## Tuning the lattice parameter a of YSc4In3N8 (Pm) by share of In replaced by Al

At what share of In replaced by Al would the lattice parameter a of YSc4In3N8 (Pm) reach 5.555 Å, within 0.010 Å? Calculations with PBEsol in VASP were used to find out. Only a fixed set of settings was available for the simulations: 0, 33.3, 66.7 and 100 %.

The first run, at 100 %, gave 5.395 Å.

An extreme setting opened the search and produced a value below the target. The next step therefore went the only way left, to 33.3 %, where the result was 5.561 Å.

With that, the target of 5.555 Å was met, and the search stopped.